**Search among crystals of space group I-4 for a given formation energy**

A formation energy of -2.70 eV/atom, with a tolerance of 0.06 eV/atom, is to be found among 12 crystals of space group I-4. Each candidate is calculated separately with PBE+U in VASP.

Earlier calculations provide volume per atom for all candidates, as summarised below.

```
candidate,volume per atom (Å³)
Li2HfCoF8,10.94
CsNi4F13,16.75
KCr4F13,12.10
NaCo4F13,11.73
Gd8BiSb5,29.50
CaVCu2F8,12.30
Rb2CaV4O12,18.89
VCdAg2F8,13.87
KFe4F13,12.04
K2BaV4O12,18.67
NaMn4F13,11.96
Li2TiMnF8,10.75
```

The choice was guided by a trend seen in earlier results for crystals of space group I-4: a larger volume per atom mostly comes with a higher formation energy. The search begins with KFe4F13. Its formation energy comes out as -2.56 eV/atom. Too high a value is obtained, so the search moves to a smaller volume per atom. Li2HfCoF8, at 10.94 Å³, gives -3.40 eV/atom. This is too low, so a crystal with a larger volume per atom is taken next: NaMn4F13, with a volume per atom of 11.96 Å³. It gives -2.69 eV/atom. This crystal meets the tolerance and is the one that was looked for.